## Locating the number of layers at which GeSe (R3m) attains a target energy above the bulk

At what number of layers does GeSe (R3m) attain an energy above the bulk of 0.892 J/m², to within 0.030 J/m²? Calculations with rev-vdW-DF2 in VASP are used to answer this. Within this study, a crystal can be evaluated at 1, 2, 3 and 5 layers only.

The first run, at 1 layer, gives 0.488 J/m². The first run used the extreme setting, and the value it gave is too low. Only settings on one side of the range remain, so 3 layers is tried next. It gives 0.890 J/m². This value satisfies the tolerance, and the search therefore ends.